### Screening crystals that contain potassium for a wanted value of band gap

I search 16 crystals that contain potassium for a band gap of 5.598 eV, allowing 0.300 eV. One candidate at a time, I compute the band gap with HSE06@PBE in GPAW 26.7.0. The structures used here had already been relaxed with r2SCAN. The mean atomic mass of each candidate is already known and listed below.

```
candidate	mean atomic mass (u)
K2BrClO6 (R3m)	28.95
K4ZnAs2 (C222_1)	53.09
RbKZrF6 (P-3m1)	36.64
KHf2BiS6 (P4/mmm)	79.74
K3Bi (Fm-3m)	81.57
K2PdCl4 (P4/mmm)	46.63
K2Sb4S7 (C2/c)	60.74
K3MoI6 (Fm-3m)	97.46
KTaO3 (R-3)	53.61
K3AuO (Pm-3m)	66.05
Rb2KInF6 (Fm-3m)	43.88
KLaSn2O6 (I-42m)	51.14
KYBr2Cl2 (R3m)	59.79
KLiSn4I10 (I422)	111.87
KLiNb2O6 (C2)	32.78
K2S (antifluorite)	36.75
```

I choose using a trend from earlier results for crystals that contain potassium: where the mean atomic mass is higher, the band gap is mostly smaller.

First I calculate Rb2KInF6: 7.513 eV. The value is too high, so the next candidate is KYBr2Cl2, with a higher mean atomic mass of 59.79 u. It yields 5.564 eV. With this I have found the crystal for the target of 5.598 eV after two runs.